**Matching a desired minimum direct gap across crystals of space group R3m**

Calculations with VASP 6.6.1 at the LAK level were carried out candidate by candidate to find which of 10 crystals of space group R3m has a minimum direct gap of 4.5 eV within 0.1 eV. The geometries were taken from earlier relaxations performed with r2SCAN. The table below gives the known mean atomic mass for all candidates.

```
candidate    mean atomic mass (u)
AlGaB2N4                     21.8
GaIn3As4                     89.2
YNbNi2Sn2                    89.4
Zn6CdTe4Se3                  89.4
YTaNi2Sn2                   104.1
Al3In2AsP4                   50.9
Cd7Se3S4                     82.3
YVNi2Sn2                     82.4
Mg4Zn3O7                     29.0
ZrTiSn2O6                    47.3
```

Since earlier results for crystals of space group R3m show that a higher mean atomic mass mostly goes with a smaller minimum direct gap, the candidates are chosen with this in mind.

We began with ZrTiSn2O6, whose minimum direct gap comes out as 2.5 eV. As the result is too low, AlGaB2N4 was taken next because of its lower mean atomic mass, 21.8 u, and it gives 4.4 eV. The search therefore ends with this crystal, which is the one that was sought.